There are 12 crystals of four elements to choose from. The target is a formation energy of -1.6487 eV/atom, with a tolerance of 0.0800 eV/atom. The candidates are calculated one after another with LDA in Quantum ESPRESSO 7.5.

The mean atomic mass is already known for every candidate. It is listed in the table below.

<table>
<tr><th>candidate</th><th>structure</th><th>mean atomic mass (u)</th></tr>
<tr><td>AlBSbN</td><td>P3m1</td><td>43.39</td></tr>
<tr><td>SnPb2TeSe2</td><td>I4/mmm</td><td>136.44</td></tr>
<tr><td>Sc2AlIn3N6</td><td>C2/m</td><td>45.45</td></tr>
<tr><td>NaTaSO2</td><td>P4/mmm</td><td>53.60</td></tr>
<tr><td>Zr6HfTaSi8</td><td>Pm</td><td>70.72</td></tr>
<tr><td>In2BAs2P</td><td>I-4m2</td><td>70.21</td></tr>
<tr><td>In2Cd3GeO8</td><td>Cm</td><td>54.82</td></tr>
<tr><td>YSc2AlN4</td><td>R3m</td><td>32.73</td></tr>
<tr><td>Zr2HfTiSi4</td><td>Pmm2</td><td>65.14</td></tr>
<tr><td>TiMoCN</td><td>P4/mmm</td><td>42.46</td></tr>
<tr><td>K2NbSbO6</td><td>Fm-3m</td><td>38.89</td></tr>
<tr><td>KLi4TaO5</td><td>P-1</td><td>29.80</td></tr>
</table>

Earlier results for crystals of four elements show a trend. Those with a higher mean atomic mass mostly have a higher formation energy. We use this to guide the choice. I started with Zr2HfTiSi4. The calculation gives -0.5942 eV/atom. The last result is above the target. So I looked for a lower mean atomic mass. YSc2AlN4 has a mean atomic mass of 32.73 u and gives -1.9720 eV/atom. I drew a straight line through the last two results. It meets the target at a mean atomic mass of roughly 40.33 u. K2NbSbO6 is nearest to this, with 38.89 u, and gives -2.4080 eV/atom. The result for K2NbSbO6 moved away from the target, against the rule of thumb. So the mean atomic mass is not all that counts. The search continues. Since the value is too low, the search moves to a higher mean atomic mass. The next candidate is In2Cd3GeO8, with 54.82 u. It gives -1.6024 eV/atom. The target of -1.6487 eV/atom is met within the tolerance. The search over crystals took four runs.